## Which strain along [100] under uniaxial stress gives In6TeSe2S3 (Cm) the mean nearest-neighbour distance we want

Goal: find the strain along [100] under uniaxial stress at which the mean nearest-neighbour distance of In6TeSe2S3 (Cm) is 2.590 Å, give or take 0.001 Å. The calculations are done with PET-MAD-S 1.6+D3(BJ) in UPET. Runs can only be done at the following settings: -3.6, -2.4, -1.2 and 0 %.

At 0 %, the first calculation gives 2.603 Å. Given that stretching a crystal usually moves its atoms apart, and with the last value too high, the search moves on to -1.2 %. That run gives 2.597 Å. Drawing a straight line through the last two results puts the target near -2.6 %. We run the closest setting, -2.4 %, and get 2.590 Å. This falls inside the tolerance, so the search is finished.

The table below collects every run from this page, in the order they were made.

```
strain (%)  mean nearest-neighbour distance (Å)
0                                         2.603
-1.2                                      2.597
-2.4                                      2.590
```